The aim is to find the biaxial strain in the (001) plane at which AlGaInP3 (Imm2) has a volume per atom of 23.204 Å³, to within 0.040 Å³. Calculations were performed with MACE-MPA-0 using MACE 0.3.16. Calculations are available only at the following settings: -1.5, 0, +1.5 and +3 %.

At 0 %, the initial calculation yields 22.654 Å³. As stretching a crystal usually gives it more volume, and the value obtained so far was too low, the search continued with +3 %. The result was 23.191 Å³. The search therefore ends, having required two runs in total.